## Which of the crystals that contain copper has the density we want

Among 14 crystals that contain copper, is there one whose density comes to 13.117 g/cm³, within 0.300 g/cm³? The density of each candidate is worked out in turn, using optB88-vdW in VASP.

The mean atomic mass of each candidate is already known, and is listed below.

| candidate | mean atomic mass (u) |
|---|---|
| AlCuAg (P3m1) | 66.1 |
| NiCu2Sn (Heusler) | 76.1 |
| CoCu2Pt (R3m) | 95.3 |
| AlCu (CsCl type) | 45.3 |
| AlCuAgPt (Pmmm) | 98.4 |
| CuAgIrRu (P3m1) | 116.2 |
| InCuBrCl (Amm2) | 73.4 |
| ScCuSO (Pmm2) | 39.1 |
| CuPd2Sn (P4/mmm) | 98.8 |
| HfCu2P2 (P-3m1) | 73.5 |
| Cu2Pd (I4/mmm) | 77.8 |
| CuAgRhIr (P3m1) | 116.6 |
| SrCuPdGe2 (I-4m2) | 80.6 |
| Al2CuIr (P4/mmm) | 77.4 |

For crystals that contain copper, past results indicate that the mean atomic mass and the density tend to rise together. A higher mean atomic mass therefore points to a higher density, which informs the next choice.

For AlCuAgPt, the first crystal calculated, the density is 11.025 g/cm³. The last result is too low. Going to a higher mean atomic mass means CuAgIrRu, with 116.2 u, and its result is 13.184 g/cm³. That settles it: this is the crystal that meets the target of 13.117 g/cm³.